The maximum lasting d-shell moment of crystals that contain oxygen and the selection of a candidate

To find which of 11 crystals that contain oxygen reaches a maximum lasting d-shell moment of 0.333 μB within 0.070 μB, the candidates are calculated one by one with PBEsol+DMFT in w2dynamics. The crystal structures had been relaxed beforehand with r2SCAN. DMFT describes the paramagnet at 600 K.

From earlier calculations, the maximum instantaneous d-shell moment is available for every candidate. These values appear in the table that follows.

<table>
<tr><th>candidate</th><th>structure</th><th>max. instantaneous moment of a d shell (μB)</th></tr>
<tr><td>BaCuO2</td><td>P4/mmm</td><td>0.7</td></tr>
<tr><td>BaRu2O6</td><td>P-31m</td><td>1.8</td></tr>
<tr><td>BaSrCuO3</td><td>Pmmm</td><td>0.9</td></tr>
<tr><td>BaSrNi6O8</td><td>Immm</td><td>1.9</td></tr>
<tr><td>CuGeO3</td><td>R-3</td><td>1.0</td></tr>
<tr><td>Mo2O3</td><td>R-3c</td><td>1.6</td></tr>
<tr><td>Ba2HfNbO6</td><td>R-3m</td><td>1.5</td></tr>
<tr><td>NiPbO2</td><td>Cmcm</td><td>1.8</td></tr>
<tr><td>ZrVO4</td><td>Pc</td><td>1.5</td></tr>
<tr><td>HfNbO4</td><td>P-42_1m</td><td>1.5</td></tr>
<tr><td>VSnO4</td><td>Cmmm</td><td>1.5</td></tr>
</table>

Earlier results for crystals that contain oxygen show that those with a larger maximum instantaneous d-shell moment mostly have a larger maximum lasting d-shell moment. This guides the choice among the candidates.

1. A first calculation for HfNbO4 yields 0.693 μB.
2. With the value too high, CuGeO3 follows, having a smaller maximum instantaneous d-shell moment of 1.0 μB. It gives 0.930 μB.
3. Moving away from the target, the result for CuGeO3 runs against the rule of thumb, and maximum instantaneous d-shell moment evidently is not all that counts. The search goes on. Since the value is too high, a crystal with a smaller maximum instantaneous d-shell moment is chosen next. This is BaCuO2, with 0.7 μB, and it gives 0.098 μB.
4. The last two results, joined by a straight line, point to a maximum instantaneous d-shell moment of about 0.8 μB. With 0.9 μB, BaSrCuO3 comes closest of the remaining candidates. Its result is 0.293 μB.

The tolerance is satisfied, which identifies this crystal as the one the search was looking for.